# Search for the biaxial strain in the (001) plane that gives BaSrTi2O6 (P4/mmm) the wanted mean nearest-neighbour distance

Here the question is at what biaxial strain in the (001) plane the mean nearest-neighbour distance of BaSrTi2O6 (P4/mmm) comes to 2.1452 Å within 0.0006 Å, and it is answered by rigid-ion Morse calculations run in LAMMPS. Runs are restricted to -1.5, 0, +1.5 and +3 %.

The first run, at 0 %, gives 2.1434 Å. Because stretching a crystal usually moves its atoms apart, a result that is too low points to +1.5 % as the next setting. That run gives 2.1448 Å. With this value inside the tolerance, the search is complete.